We want the share of Pt replaced by Sn at which Pt4Te2Se3S3 (Pm) has a lattice parameter c of 13.0121 Å, within 0.0100 Å. To find it, runs are made with PBEsol in VASP 6.6.1. Runs are possible at 0, 25, 50, 75 and 100 % and at no other settings.

A first calculation at 75 % yields 13.1259 Å. The result exceeds the target, but it does not tell us which way to go. A second run at 50 % gives 13.1094 Å. Moving in the same direction, since the last step did not go far enough, we try 25 % and obtain 13.0188 Å. That is close enough to the target to count, and the search ends here.